### Which strain along [100] under uniaxial stress sets the band gap of BaMgTe2O7 (Ama2) to a given value

For BaMgTe2O7 (Ama2), I searched for the strain along [100] under uniaxial stress that gives a band gap of 2.120 eV within 0.002 eV, using LDA in Quantum ESPRESSO. All calculations use structures relaxed previously with r2SCAN. The setting can only take the values -3, -1.5, 0, +1.5 and +3 %.

First run, at +1.5 %: 2.051 eV. Too low. With a single point the direction is unknown, so a second run at 0 %: 2.090 eV.

A straight-line estimate through the last two runs gives about -1.2 %. Running the nearest setting, -1.5 %, yields 2.114 eV. The change was in the right direction but too small. A run at -3 % gives 2.119 eV. That is close enough to 2.120 eV to be within the tolerance, so no further runs are needed.